# Screening of crystals of four elements for band gap

The search seeks, among 13 crystals of four elements, one with a band gap of 1.538 eV to within 0.100 eV, calculating each candidate in turn with GLLB-SC in GPAW. Before these calculations, the structures were relaxed with PBE. The table lists the known mean atomic mass of every candidate.

| candidate | structure | mean atomic mass (u) |
|---|---|---|
| HfTiPb2S6 | Pmm2 | 83 |
| BaSrMg4As4 | P-3m1 | 62 |
| ZnPbSeS | P3m1 | 96 |
| Al3Ga2InN6 | Cm | 35 |
| ScAl2Ga3N6 | P31m | 33 |
| SrLi2Nb2O7 | Cmcm | 33 |
| CsRbLi4Cl6 | C2/m | 38 |
| TaNb2AsO10 | Pm | 43 |
| Si3GePb2N8 | Pm | 49 |
| Na2Bi2SO3 | Imm2 | 68 |
| BaMgTeSe | R3m | 92 |
| AlIn2Cu3O6 | C2/m | 45 |
| MgZn2HgS4 | P3m1 | 60 |

Among crystals of four elements, a higher mean atomic mass has mostly gone with a smaller band gap in earlier results. The choice of candidates follows this rule.

For TaNb2AsO10, the first candidate, the band gap comes out as 3.157 eV.

The value is too high. BaSrMg4As4 is calculated next, because its mean atomic mass of 62 u is higher. The result is 2.385 eV.

From the last two results, a linear estimate gives a mean atomic mass of about 83 u. The closest candidate left is HfTiPb2S6 (83 u), which gives 1.470 eV.

This crystal is therefore the one sought, and the search ends.